At which biaxial strain in the (11-20) plane does the Fermi velocity of PtRu (WC type) come to 3.749 ×10⁵ m/s, within 0.020 ×10⁵ m/s? I tried to answer this with LDA calculations in Quantum ESPRESSO. All structures were first relaxed with r2SCAN, and the calculations start from those. The settings available to me were limited to -3, -1.5, 0, +1.5 and +3 %.

I began with 0 %, which gives 3.592 ×10⁵ m/s. That is too low, and one run does not tell me which way to go, so I tried −1.5 % next. It gives 3.641 ×10⁵ m/s. The direction was right, the distance too short. At −3 %, further on, I get 3.743 ×10⁵ m/s. This falls within the tolerance, and I stopped there.

The following table collects each of the runs mentioned so far, from first to last.

\begin{tabular}{lr}
\hline
strain (\%) & mean Fermi velocity (×10⁵ m/s) \\
\hline
0 & 3.592 \\
-1.5 & 3.641 \\
-3 & 3.743 \\
\hline
\end{tabular}